### Adjusting pressure to reach a set lattice parameter a for ZnSe (zinc blende)

This report covers a search for the pressure that gives ZnSe (zinc blende) a lattice parameter a of 5.6112 Å within 0.0030 Å, based on PBEsol calculations in Quantum ESPRESSO. The available settings are limited to 0, 0.5, 1 and 2 GPa, and no runs are possible in between.

Run 1 at 1 GPa: 5.6023 Å.

The result so far is too low, and pressure usually shortens the lattice parameters. On that basis the search continues with 0.5 GPa, which returns 5.6163 Å. Outcome: no setting found. The results for the neighbouring settings 0.5 GPa and 1 GPa enclose the target, 5.6112 Å, but each lies outside the tolerance. Of the two, 0.5 GPa comes closest with 5.6163 Å, and interpolating linearly gives the target at roughly 0.68 GPa.